The question is which of 9 crystals that contain gallium has a maximum zone-centre phonon frequency without LO shift of 358 cm⁻¹, within 4 cm⁻¹. I calculated the maximum zone-centre phonon frequency without LO shift for one candidate at a time, with LDA in CP2K.

Earlier calculations give the mean nearest-neighbour distance of each candidate. Here they are:

```
candidate           mean nearest-neighbour distance (Å)
GaAl3As4 (P-4m2)                                  2.436
AlGa2InBi2As2 (Pm)                                2.533
AlGaAg2S4 (I-4)                                   2.308
Ga4TeSe2S (P3m1)                                  2.437
AlGa2InSb4 (R3m)                                  2.646
GaIn3S4 (I-42m)                                   2.526
Ga7AsP6 (R3m)                                     2.344
Ga2PBr (R3m)                                      2.460
GaN (wurtzite)                                    1.937
```

I went by a trend seen in earlier results for crystals that contain gallium. Those with a larger mean nearest-neighbour distance mostly have a lower maximum zone-centre phonon frequency without LO shift.

The first candidate is Ga7AsP6. Its maximum zone-centre phonon frequency without LO shift comes out as 393 cm⁻¹. That is too high. So the next candidate has a larger mean nearest-neighbour distance: GaAl3As4, at 2.436 Å. It gives 395 cm⁻¹. GaAl3As4 took the result further from the target. That shows the mean nearest-neighbour distance is only a rough guide. We need a lower result, so we take GaIn3S4, with a larger mean nearest-neighbour distance of 2.526 Å. The calculation gives 360 cm⁻¹. This is the one. The search among the crystals stops here.